**Screening crystals that contain phosphorus by volume per atom**

We calculate the volume per atom of 11 crystals that contain phosphorus one by one with GFN1-xTB in tblite 0.8.0 until one reaches 21.88 Å³ within 0.10 Å³. The mean atomic mass of each candidate is already known and appears in the following table.

```
candidate          mean atomic mass (u)
Al3GaAsP3 (R3m)                   39.81
Ga5InAs5P (P3m1)                  72.42
Al2AsP (P2_13)                    39.96
GaAlP2 (P3m1)                     39.66
Al2In2AsP3 (Fmm2)                 56.43
Ga2In3P5 (Imm2)                   63.88
Al6AsP5 (C222)                    32.64
AlGa2AsP2 (I-4m2)                 50.55
Al5InAs2P4 (Cm)                   43.62
In2AsP (Pmm2)                     83.88
In5BP6 (Cm)                       64.23
```

Among crystals that contain phosphorus, a higher mean atomic mass mostly goes with a larger volume per atom, according to earlier results. The search uses this to pick the next candidate.

For the first candidate, In5BP6, the calculation yields 23.55 Å³. This is too high, so we turn to a crystal with a lower mean atomic mass: AlGa2AsP2, with 50.55 u, which gives 22.45 Å³. A linear estimate from the last two results places the target near a mean atomic mass of 43.46 u. The nearest remaining candidate is Al5InAs2P4 (43.62 u), which yields 22.22 Å³. A straight line through the last two results crosses the target at a mean atomic mass near 33.38 u. We therefore calculate Al6AsP5, whose mean atomic mass of 32.64 u is closest, and get 21.44 Å³. A straight line through the last two results puts the target at a mean atomic mass of about 38.83 u. Of the remaining candidates, GaAlP2 comes closest, with 39.66 u, and gives 21.92 Å³. With this value within the tolerance, the search has found its crystal after five runs.